### Adjusting the share of S replaced by Se to reach a wanted density in CaS (rock salt)

Problem: at which share of S replaced by Se does the density of CaS (rock salt) reach 3.8 g/cm³, within 0.1 g/cm³? We answer this with calculations using r2SCAN in VASP 6.6.1. The allowed settings are 0, 25, 50, 75 and 100 %, and no others.

Step 1: run at 75 %. The value is 3.5 g/cm³. This is too low. One run alone does not tell us which way to go, so we try 50 %. It gives 3.2 g/cm³. The linear estimate is 100 %. Of the available settings, 100 % is nearest. It yields 3.8 g/cm³. That is close enough to 3.8 g/cm³. No further run is needed.

The table below lists all runs described above. They appear in the order in which they were made.

| share replaced (%) | density (g/cm³) |
|---|---|
| 75 | 3.5 |
| 50 | 3.2 |
| 100 | 3.8 |